Searching crystals that contain indium for a target Young's modulus

We sought to identify which of 11 crystals that contain indium has a Young's modulus of 125.45 GPa, to within 10.00 GPa, by calculating the Young's modulus of one candidate at a time with r2SCAN in the unnamed code. Values of formation energy for each candidate, taken from earlier calculations, are listed below.

<table>
<tr><th>candidate</th><th>structure</th><th>formation energy (eV/atom)</th></tr>
<tr><td>In4Cu4TeSe3S4</td><td>P1</td><td>-0.53</td></tr>
<tr><td>In2Se3</td><td>Immm</td><td>-0.58</td></tr>
<tr><td>Ca2In2O5</td><td>Pmm2</td><td>-2.30</td></tr>
<tr><td>Al5InP6</td><td>Pmm2</td><td>-0.68</td></tr>
<tr><td>YSc3InN5</td><td>I4mm</td><td>-1.63</td></tr>
<tr><td>In2CdO4</td><td>spinel</td><td>-1.70</td></tr>
<tr><td>Al5InAs6</td><td>Pmm2</td><td>-0.59</td></tr>
<tr><td>MgIn4CdO8</td><td>F-43m</td><td>-1.91</td></tr>
<tr><td>YGa2InO6</td><td>P-3m1</td><td>-2.46</td></tr>
<tr><td>Sc2AlInN4</td><td>Pmmm</td><td>-1.32</td></tr>
<tr><td>In4AsP3</td><td>P-43m</td><td>-0.38</td></tr>
</table>

Among crystals that contain indium, earlier results show that a higher formation energy generally goes with a lower Young's modulus. This trend guided the choice of candidates.

Sc2AlInN4 was calculated first, with a Young's modulus of 365.85 GPa. Since the value was too high, In4AsP3 was calculated next, its formation energy of -0.38 eV/atom being higher. The result was 84.60 GPa. Fitting a straight line to the last two results suggests a formation energy of roughly -0.52 eV/atom. In4Cu4TeSe3S4, at -0.53 eV/atom, is the closest of the candidates left and gave 62.74 GPa. Against expectation, In4Cu4TeSe3S4 took the value further from the target. The formation energy therefore does not determine the outcome on its own, and the search proceeded. Since the value was too low, Al5InP6 was calculated next, its formation energy of -0.68 eV/atom being lower. The result was 122.11 GPa. As the value lies within the tolerance, this is the crystal sought, found after four runs.